Our aim is a minimum direct gap of 0.575 eV for Mo4Se7S (P3m1), within 0.020 eV. The setting to vary is the biaxial strain in the (0001) plane, and each run is a GFN1-xTB calculation in tblite 0.8.0. The crystal structures were relaxed beforehand with r2SCAN+D3(BJ). Runs can be done at -2, -1, 0, +1 and +2 %, but not at any setting in between or beyond.

Our starting point is +2 %, which gives 0.495 eV.

The value from the first run, taken at one end of the settings, is too low. Settings on one side are all that is left to try. Next comes +1 %, giving 0.580 eV. That falls close enough to 0.575 eV, and the search is done.